Problem: find the share of Ge replaced by C for which the lattice parameter c of Si3Ge5Sn2 (C2) is 9.191 Å, within 0.020 Å. Method: calculations with GFN1-xTB, carried out in tblite. Keep in mind that the crystal can be computed at 0, 6.67, 10 and 20 % only.

The search begins with a run at 20 %, which gives 8.757 Å. Next comes 6.67 %, which gives 9.036 Å. It is chosen because the first run, made at the extreme setting, gave a value that was too low, so only settings on the opposite side are left to try. Since the last step helped but fell short, the next run goes further, to 0 %, and gives 9.204 Å. No more runs are needed, since this result is within the tolerance of the target. Interpolated between the runs, the value would equal 9.191 Å at about 0.52 %.

The runs described so far are summarised in the following table, in the order they were made.

| share replaced (%) | c (Å) |
|---|---|
| 20 | 8.757 |
| 6.67 | 9.036 |
| 0 | 9.204 |